Finding the biaxial strain in the (0001) plane that sets the minimum direct gap of Al2AsP (R3m)

Goal: find the biaxial strain in the (0001) plane that gives Al2AsP (R3m) a minimum direct gap of 1.51 eV, to within 0.03 eV. Each run is an LDA calculation in PySCF 2.15.1. The relaxed structures come from PBEsol. We can only run the calculations at 0, +1, +2 and +3 %.

The first run, at 0 %, gives 2.08 eV. The first run used an end setting and gave a value that was too high. Only settings on one side remain. The next is +2 %, which gives 1.73 eV. A linear estimate from the last two runs points to about +3.3 %. We run the nearest setting, +3 %, and get 1.51 eV. That is close enough to 1.51 eV. The search stops after three runs.